Out of 12 crystals that contain gallium, one with a minimum direct gap of 1.77 eV is wanted, within 0.06 eV. The minimum direct gap of each candidate is calculated separately, with WC in Elk 10.4.9. All calculations used structures that had been relaxed beforehand with PBEsol. The known mean atomic mass of all candidates is listed below.

```
candidate    structure  mean atomic mass (u)
GaN           wurtzite                    42
GaN        zinc blende                    42
GaIn2N3          P-3m1                    57
AlGa2AsP2         P3m1                    51
Al2GaAs3          P3m1                    58
GaP        zinc blende                    50
Al2GaSb3          P3m1                    81
LiGaO2            R-3m                    27
Al2GaP3           P3m1                    36
YGaN2             R-3m                    47
GaP           wurtzite                    50
AlGaSbAs           R3m                    73
```

In earlier results for crystals that contain gallium, the mean atomic mass and the minimum direct gap mostly move in opposite directions, so that a higher mean atomic mass tends to mean a smaller minimum direct gap. The candidates are picked with this in mind.

1. A first calculation for Al2GaP3 gives a minimum direct gap of 2.00 eV.
2. Since the value is too high, the next choice is GaN (wurtzite), with a higher mean atomic mass of 42 u. The result is 1.87 eV.
3. A linear estimate from the last two results places the target near a mean atomic mass of 47 u. The closest remaining candidate is YGaN2 (47 u), which gives 1.91 eV.
4. For YGaN2, the value moved away from the target rather than toward it. The mean atomic mass is therefore not all that counts, and the search goes on. Since the value is too high, the next choice is GaP (zinc blende), with a higher mean atomic mass of 50 u. The result is 1.76 eV.

That value is close enough to 1.77 eV, so this crystal is the one sought, found after four runs.